Calculations with Stillinger-Weber, run in LAMMPS, can tell us at which pressure the lattice parameter a of CdS (wurtzite) comes to 4.08 Å, within a tolerance of 0.01 Å. It helps to keep in mind that the calculations cover just 0, 2, 4 and 6 GPa, and nothing beyond these settings.

A first calculation at 0 GPa yields 4.13 Å.
With the current result too high, physics offers a clear hint: pressure usually shortens the lattice parameters. Following that hint, the search moves to 4 GPa, which gives 4.04 Å.
Drawing a straight line through the two most recent results points to about 2.2 GPa. We take the closest setting, 2 GPa, and get 4.08 Å.
This result is within the tolerance, which brings the search to an end.